## Memo: biaxial strain in the (001) plane needed to reach a target density for Ta2W3Si8Ge2 (Fmm2)

To find the biaxial strain in the (001) plane that brings the density of Ta2W3Si8Ge2 (Fmm2) to 9.870 g/cm³ (within 0.020 g/cm³), a series of r2SCAN calculations was run in the unnamed plane-wave code. Only the following settings can be checked: 0, +1, +2 and +3 %.

Starting at 0 % yields 10.042 g/cm³. The value so far is too high. Since stretching a crystal usually lowers its density, the next run moves to +2 %, which gives 9.721 g/cm³. A straight line through the last two runs reaches the target at about +1.1 %. The nearest available setting is +1 %, which gives 9.881 g/cm³. That is within tolerance of the target, so the search stops here.